Using PBE in VASP 6.6.1, we calculate the lattice parameter a of 9 crystals of space group P-42m that contain arsenic one by one until we find a lattice parameter a of 6.36 Å within 0.02 Å. The table lists the mean atomic mass of the candidates, which is known in advance.

| candidate | mean atomic mass (u) |
|---|---|
| MgSn5As4 | 92 |
| Cu2AuAsSe4 | 89 |
| Al4Sb2AsP | 57 |
| AlIn7As8 | 89 |
| MgZn5As4 | 65 |
| In4Sb2AsP | 101 |
| Cu2AuAsS4 | 66 |
| Zn3Cd3As4 | 83 |
| MnAg7As4 | 92 |

Among crystals of space group P-42m that contain arsenic, a higher mean atomic mass has so far mostly gone with a larger lattice parameter a. This guides the choice of the next candidate. Our first candidate, Zn3Cd3As4, gives 6.22 Å. The result is below target, so Cu2AuAsSe4, with a higher mean atomic mass of 89 u, is next. It gives 5.78 Å. The value for Cu2AuAsSe4 departs from the target, contrary to the guide. The mean atomic mass is evidently not the only thing that matters, so we keep searching. As the value falls short of the target, the next candidate is chosen with a higher mean atomic mass. This is In4Sb2AsP (101 u), which yields 6.35 Å. So this is the crystal we were looking for.